The task is to find, among 12 crystals that contain platinum, one with a density of states near the Fermi level of 0.497 states/eV per atom ± 0.020 states/eV per atom. The candidates are calculated one after another with r2SCAN in VASP. Earlier calculations give the following values of mean nearest-neighbour distance for the candidates.

| candidate | mean nearest-neighbour distance (Å) |
|---|---|
| Zn2GaPt (F-43m) | 2.6600 |
| PtGe2 (P6/mmm) | 2.6925 |
| PtBi2 (CdI2 type) | 2.7712 |
| NiPtSiGe (Pm) | 2.3561 |
| Cu2Pt (I4/mmm) | 2.5234 |
| SmGa3Pt (I-4m2) | 2.6711 |
| Mn2FePd4Pt (Pmm2) | 2.6644 |
| Al3NiPt (P3m1) | 2.4689 |
| PtW3 (Cu3Au type) | 2.7961 |
| ZrPtRuSi2 (I-4m2) | 2.4812 |
| Sr2AgPt (R3m) | 2.9645 |
| TiPt3 (Cu3Au type) | 2.7744 |

The choice is guided by a trend seen in earlier results for crystals that contain platinum: where the mean nearest-neighbour distance is larger, the density of states near the Fermi level is mostly higher. First, Sr2AgPt is calculated, with a density of states near the Fermi level of 0.640 states/eV per atom. A candidate with a smaller mean nearest-neighbour distance should bring the value down. The next one is PtW3, whose mean nearest-neighbour distance is 2.7961 Å, and it gives 0.680 states/eV per atom. The result for PtW3 does not follow the rule of thumb, since it is further from the target. The mean nearest-neighbour distance is only part of the picture, and the search goes on. A candidate with a smaller mean nearest-neighbour distance should bring the value down. The next one is Zn2GaPt, whose mean nearest-neighbour distance is 2.6600 Å, and it gives 0.229 states/eV per atom. A straight line through the last two results puts the target at a mean nearest-neighbour distance of about 2.7409 Å. Of the remaining candidates, PtBi2 comes nearest (2.7712 Å) and gives 0.576 states/eV per atom. This is too high, so a crystal with a smaller mean nearest-neighbour distance is taken next: PtGe2, with 2.6925 Å. It gives 0.662 states/eV per atom. The result for PtGe2 departs from the expected trend and takes the value away from the target, so the mean nearest-neighbour distance cannot be all that matters. The search continues. Since the value exceeds the target, we turn to a crystal with a smaller mean nearest-neighbour distance, Mn2FePd4Pt (2.6644 Å). Its result is 0.502 states/eV per atom. This matches the target of 0.497 states/eV per atom within the tolerance. The crystal sought has been found.